Our question is simple to state: what pressure brings the minimum optical phonon frequency of LaNbO4 (I4_1/a) to 86.21 cm⁻¹, to within 0.60 cm⁻¹? Calculations with PBE in the unnamed plane-wave code will tell us. Runs are available at 0, 3, 6 and 9 GPa and at no other settings.

Our starting point is 0 GPa, which gives 90.08 cm⁻¹. The value from the first run, made at the end of the range, is too high. The remaining settings all lie on one side, so 6 GPa comes next. It yields 82.11 cm⁻¹. A linear estimate from the last two runs points to about 2.9 GPa. The nearest setting available is 3 GPa, and there the result is 85.95 cm⁻¹. That result is close enough to 86.21 cm⁻¹, and we can stop.